### Searching crystals that contain gallium for a chosen shear modulus

Using PBEsol in the unnamed plane-wave code, we calculate the shear modulus of 12 crystals that contain gallium one at a time until one reaches 49.98 GPa, within 3.00 GPa. As a starting point, the following table gives the mean nearest-neighbour distance of each candidate, taken from earlier calculations.

```
candidate        structure  mean nearest-neighbour distance (Å)
Ga3CuP2Te2           P-4m2                                 2.43
AlGaInN3                Cc                                 1.94
ZnGaCuS3                Cm                                 2.27
ZnGaAu        half-Heusler                                 2.61
GaB2SbP2              P3m1                                 2.11
GaPO4                  I-4                                 1.59
GaTlTe2             I4/mcm                                 2.84
YGaN2               P4/mmm                                 2.30
GaAs           zinc blende                                 2.45
Ba3Ga2O6            I4/mmm                                 2.15
AlGa2Sb3            C222_1                                 2.65
Al2GaInSbAs3            Cm                                 2.50
```

Within crystals that contain gallium, earlier results link a larger mean nearest-neighbour distance to a lower shear modulus in most cases, which offers a guide for the search.

Starting with Ga3CuP2Te2, we obtain a shear modulus of 35.68 GPa. That falls short of the target, which points to a smaller mean nearest-neighbour distance. The next candidate is ZnGaCuS3 (2.27 Å), and it yields 36.02 GPa. This is too low, so a crystal with a smaller mean nearest-neighbour distance is chosen next: GaB2SbP2, with a mean nearest-neighbour distance of 2.11 Å. It gives 79.63 GPa. Drawing a straight line through the two most recent results, the target corresponds to a mean nearest-neighbour distance of roughly 2.22 Å. Of the candidates left, Ba3Ga2O6 (2.15 Å) is nearest, and its result is 48.35 GPa. Since this result falls within the tolerance, this is the crystal that was sought, found after four runs.